**Controlling the density of Ti2AlW2C3 (P3m1) with the strain along [0001] under uniaxial stress: a worked exercise**

The task is to find the strain along [0001] under uniaxial stress that brings the density of Ti2AlW2C3 (P3m1) to 9.09 g/cm³, within 0.01 g/cm³. Each run is a calculation with PBE in VASP 6.6.1. Runs are possible only at the settings -2, -1, 0, +1 and +2 %.

A first calculation at -2 % yields 9.19 g/cm³.

The value so far is too high. We know that stretching a crystal usually lowers its density. This tells us which side to search. The next setting is -1 %, and it gives 9.14 g/cm³.

A straight line through the last two runs reaches the target at about 0.0 %. The nearest available setting is 0 %. It gives 9.09 g/cm³.

The tolerance is met. The search took three runs.